Matching a target band gap in InAu7O4 (C2/m) by varying the biaxial strain in the (100) plane

The question here is at which biaxial strain in the (100) plane the band gap of InAu7O4 (C2/m) reaches 0.44 eV, within 0.01 eV. We answer it with TPSS calculations in VASP. The available settings for this search are 0, +1, +2 and +3 %, so the answer has to be taken from these alone.

The first run, at 0 %, gives 0.35 eV. Since the value from the first run is too low and that run already used the end of the range, every remaining candidate lies on one side. The next candidate, +1 %, gives 0.44 eV. This lies within the tolerance, which completes the search.